**Pressure as a handle on the mean nearest-neighbour distance of SrHfAl2O6 (P4/mmm)**

What we want is the pressure at which SrHfAl2O6 (P4/mmm) has a mean nearest-neighbour distance of 1.9844 Å, give or take 0.0009 Å. To find it, we run MACE-MPA-0 calculations in MACE. Our options for the calculation are 0, 1.5, 3 and 6 GPa. Any answer has to be one of these.

At 0 GPa, the first calculation comes out at 1.9936 Å.
We are too high at this point. The physics helps here: pressure usually brings the atoms closer together. So we move to 1.5 GPa, and that gives 1.9890 Å.
Put a straight line through the last two results and it crosses the target around 3.0 GPa. The closest setting on offer is 3 GPa, which gives 1.9845 Å.
Close enough to 1.9844 Å, and the search ends after three runs.